For Si2Ge3Sn (P3m1), the biaxial strain in the (0001) plane was sought at which the mean nearest-neighbour distance equalled 2.4327 Å to within 0.0006 Å. The mean nearest-neighbour distance was calculated with r2SCAN+rVV10 using VASP. No settings other than -0.5, 0, +0.5 and +1 % could be used for the runs.

The initial setting was 0 %, for which 2.4310 Å was obtained. The current value was too low, and because stretching a crystal usually moves its atoms apart, the search turned to the side this implied. At +0.5 % the result was 2.4341 Å. The search therefore found no suitable setting. Of the two neighbouring settings 0 % and +0.5 %, whose results lay on either side of the target of 2.4327 Å, +0.5 % was closer, with 2.4341 Å. Linear interpolation gave an estimate of about +0.27 %.